Which of 11 crystals of three elements has a density of 4.9 g/cm³ within 0.2 g/cm³? Candidates calculated in turn with PBE+D3(BJ) using VASP.

Known mean atomic mass for all candidates:

```
candidate         mean atomic mass (u)
MoSnS4 (Pmmn)                     57.1
Al4Sb3As (P-43m)                  68.5
TiTeSe (P3m1)                     84.8
AlBAs2 (P3m1)                     46.9
PtWS4 (P2/m)                      84.5
AlB5N6 (P-62m)                    13.8
Bi4Te3S3 (R3m)                   131.5
InSbTe3 (P-1)                    123.9
TaAlCl8 (P2)                      49.2
NbTeSe (P-3m1)                    99.8
GaBiO3 (R3c)                      65.3
```

Among crystals of three elements, those with a higher mean atomic mass have mostly had a higher density in earlier results, so the search uses mean atomic mass as a guide.

Start with TaAlCl8: 2.9 g/cm³. To bring the result up, PtWS4 is calculated next, with a higher mean atomic mass of 84.5 u. It gives 7.7 g/cm³. A line through the last two points gives mean atomic mass near 63.9 u. GaBiO3, at 65.3 u, is nearest. Result 8.9 g/cm³. Away from the target with GaBiO3, contrary to what mean atomic mass suggested. Continuing the search. To lower the result, a candidate with a lower mean atomic mass is selected, namely MoSnS4 (57.1 u). It yields 4.8 g/cm³. This is the crystal sought. Search closed.